The target is a minimum direct gap of 2.179 eV for AlInAsP (Pmm2), within 0.006 eV. We calculate with PBE0 in PySCF to locate the biaxial strain in the (001) plane that gives it. Before these calculations, we relax the crystal structures with PBE. Runs are available at -1.2, 0, +1.2 and +2.4 % and at no other setting.

The search begins at −1.2 %, which gives 2.291 eV. The opening run at the edge of the range returns a value above the target. That leaves settings on one side only, and +1.2 % comes next, with a result of 2.221 eV. From the last two runs, a linear estimate puts the target at about +2.6 %. The run at +2.4 %, the nearest available setting, returns 2.176 eV. This falls inside the tolerance, and no further run is needed.